The question taken up next concerns MgO (rock salt): which biaxial strain in the plane normal to [111] gives it a band gap of 5.31 eV, to within 0.03 eV? It is settled by calculations with r2SCAN in the unnamed plane-wave code. Calculations are available at 0, +0.42, +0.83, +1.25, +1.67, +2.08 and +2.5 % and at no other settings.

A first calculation is made at 0 % and returns 5.68 eV. Too high a value from the first run, made at the end of the available range, leaves only one direction open. The next run therefore uses +0.42 % and gives 5.58 eV. A straight line through the last two runs reaches the target at about +1.55 %. The nearest available setting is +1.67 %, which gives 5.29 eV. Here the result agrees with the target of 5.31 eV to within the tolerance, and the search closes after three runs.